### Finding a target defect formation energy among phosphorus vacancies

This search covers 14 phosphorus vacancies. The target is a defect formation energy of 3.20 eV, within 0.09 eV. We run PBE in the unnamed plane-wave code for one candidate at a time. The table below shows the maximum shift of a host atom for each candidate. These values come from earlier calculations.

```
candidate	crystal structure	defect	max. shift of a host atom (Å)
MoP	WC type	P vacancy, cell of 35 atoms	0.05
Ga4In3As2P5	Cm	P vacancy (site 3 of 5), cell of 27 atoms	0.48
Ca4BiPO	I4mm	P vacancy, cell of 34 atoms	0.24
Ru2SbP	Pmn2_1	P vacancy, cell of 31 atoms	0.23
Ca2Be4As3P	Cm	P vacancy, cell of 49 atoms	0.28
Nb4AsP3	C2	P vacancy (site 1 of 2), cell of 31 atoms	0.05
Ta2AsP	Imm2	P vacancy, cell of 35 atoms	0.06
In6AsP5	C222	P vacancy (site 3 of 3), cell of 23 atoms	0.45
Ga2AsP	C2	P vacancy (site 1 of 3), cell of 35 atoms	0.32
In2PN	P-4m2	P vacancy, cell of 31 atoms	0.37
NiMoP2	P6_3/mmc	P vacancy, cell of 31 atoms	0.11
AlGa3P4	Amm2	P vacancy (next to 1 Al and 3 Ga), cell of 31 atoms	0.24
Zn3P2	P4_2/nmc	P vacancy (site 3 of 3), cell of 39 atoms	0.36
Al3InSb2P2	Cm	P vacancy (next to 2 Al and 2 In), cell of 31 atoms	0.62
```

This rule holds for phosphorus vacancies in earlier results: if the maximum shift of a host atom is larger, the defect formation energy is mostly lower. It guides the search.

First we calculate the P vacancy in Ca4BiPO. Its defect formation energy is 4.01 eV.

The value is above the target. So the next crystal should have a larger maximum shift of a host atom. The P vacancy in In2PN has 0.37 Å, and it gives 0.87 eV.

A linear estimate from the last two results gives a maximum shift of a host atom of about 0.27 Å. Among the crystals left, the P vacancy in Ca2Be4As3P is nearest, at 0.28 Å. It gives 3.84 eV.

From the last two points, a straight line suggests a maximum shift of a host atom near 0.30 Å. We take the P vacancy in Ga2AsP, which has 0.32 Å. The result is 3.23 eV.

So this crystal is the one we wanted. We stop.